Target: a mean nearest-neighbour distance of 3.0452 Å for BiSbTe3 (R3m), give or take 0.0010 Å. The setting to find is the shear strain between [11-20] and [1-100]. Calculations are done with SevenNet-0+D3(BJ) in SevenNet. The available settings are 0, +1.5, +3 and +4.5 %. There are no runs at any other setting.

We start at 0 %. That gives 3.0602 Å.
Too high at an extreme setting means the search can only move one way. The next run uses +3 % and returns 3.0455 Å.
That is within the tolerance, so the search stops here.